### The effective electron mass of crystals of three elements: locating a target value

The task is to find, among 11 crystals of three elements, a crystal whose effective electron mass is 0.18 mₑ. A deviation of 0.03 mₑ is allowed. The calculations use r2SCAN in VASP, one crystal after another. From earlier calculations, each candidate has a known minimum direct gap. The table gives them.

| candidate | structure | minimum direct gap (eV) |
|---|---|---|
| InBN2 | I-42d | 2.21 |
| ZnSnO3 | R3c | 1.97 |
| Ca2Cl2O | Cmmm | 4.38 |
| CsCdP | P4/nmm | 0.73 |
| AgBO2 | I-42d | 2.05 |
| Na2SnAs2 | Ibam | 1.26 |
| RbKH2 | P4/mmm | 3.25 |
| Ca4CI4 | I4/mmm | 0.42 |
| In5As3P2 | C2 | 0.45 |
| Pb3As2O8 | C2 | 3.92 |
| Ga4N3F3 | Cm | 1.19 |

To choose, we look at earlier results for crystals of three elements. There, a larger effective electron mass mostly goes with a larger minimum direct gap. For Ca2Cl2O, the first candidate, we get 0.89 mₑ. The value is above the target. The next candidate should have a smaller minimum direct gap. We take Na2SnAs2, whose minimum direct gap is 1.26 eV. The result is 0.54 mₑ. This is too high. So we pick a crystal with a smaller minimum direct gap: Ca4CI4, with 0.42 eV. It gives 0.18 mₑ. The search ends here, since this crystal is the one we looked for.